**Searching among crystals of two elements for a prescribed linear thermal expansion coefficient at 300 K**

Calculations with UPET 0.3.1, using PET-OMAD-S, are performed candidate by candidate in order to find which of 13 crystals of two elements has a linear thermal expansion coefficient at 300 K of 31 ×10⁻⁶/K, within 1 ×10⁻⁶/K.

Earlier calculations give the bulk modulus of each candidate, as listed in the table below.

| candidate | bulk modulus (GPa) |
|---|---|
| CaTl3 (Cu3Au type) | 37 |
| NbP (I4_1md) | 177 |
| CdAs2 (I4_122) | 41 |
| CrMo (CsCl type) | 256 |
| LiZn3 (P6_3/mmc) | 66 |
| RhRu (P-3m1) | 309 |
| LuZn (CsCl type) | 74 |
| Li5Mg3 (Cmmm) | 22 |
| MgSe (rock salt) | 63 |
| Ca2As (I4/mmm) | 41 |
| InN (zinc blende) | 131 |
| OsB2 (P6_3/mmc) | 304 |
| CdAu3 (Cu3Au type) | 131 |

In earlier results for crystals of two elements, the bulk moduli and linear thermal expansion coefficients at 300 K have mostly moved in opposite directions, a higher bulk modulus usually meaning a smaller linear thermal expansion coefficient at 300 K. The selection follows this pattern.

First in line is LuZn, with a calculated linear thermal expansion coefficient at 300 K of 14 ×10⁻⁶/K. The value lies below the target, and Li5Mg3, whose bulk modulus of 22 GPa is lower, is tried next. The result is 34 ×10⁻⁶/K. On a linear estimate from the last two results, the target corresponds to a bulk modulus of roughly 30 GPa. The closest remaining candidate is CaTl3, at 37 GPa, which yields 30 ×10⁻⁶/K. This crystal therefore meets the requirement, and the search is complete.